Which of 14 crystals that contain lithium has an electronic permittivity of 4.12, within 0.09? We calculate the electronic permittivity one candidate at a time with PBEsol in VASP 6.6.1.

Earlier calculations give the band gap of each candidate:

```
candidate,structure,band gap (eV)
Li3NbS4,P-43m,2.795
Li4PH,I4_1/a,1.075
LiAsO3,R-3,3.645
LiNbO3,Amm2,2.414
BaLi2S2,P-3m1,2.673
LiAgCl2,Pmmn,2.042
Li2MgC2O6,R-3,4.462
Li4ZrTiO6,C2,2.951
Li2VCuS4,P-42m,1.231
LiYS2,I-42d,2.834
Li8PtO6,R-3,2.184
K4Li4TeS3,I4mm,2.797
LiNO3,R-3c,3.034
Li4H3Cl,Pm-3m,3.890
```

Earlier results for crystals that contain lithium show that a larger band gap mostly goes with a lower electronic permittivity, which guides the choice. The first candidate, Li4PH, gives 6.74. Too high. A larger band gap is needed, so LiAsO3 (band gap 3.645 eV) is calculated, giving 3.62. A linear estimate places the target near a band gap of 3.233 eV. The closest remaining candidate, LiNO3 at 3.034 eV, yields 2.71. Contrary to the rule of thumb, LiNO3 moved the result away from the target. The band gap alone does not decide, and the search goes on. Since the value lies below the target, we turn to LiAgCl2, whose band gap is smaller at 2.042 eV. It gives 4.08. This is the crystal sought, found after four runs.